### Search over pressure for a chosen lattice parameter c of GaB3N4 (Imm2)

Using r2SCAN+D3(BJ) in VASP, I search for the pressure that gives GaB3N4 (Imm2) a lattice parameter c of 4.712 Å, with a tolerance of 0.001 Å. The workflow only runs at a fixed set of settings, so I can choose among 0, 2, 4, 6 and 8 GPa and no other values.

My first run is at 0 GPa and gives 4.741 Å. At this point the result was too high. It is known that pressure usually shortens the lattice parameters, so the next run used 2 GPa and gave 4.733 Å.

Drawing a straight line through the last two points, I expect the target at about 7.2 GPa. The run at 8 GPa, the nearest setting, gives 4.712 Å. That is within the tolerance, so the search stops here.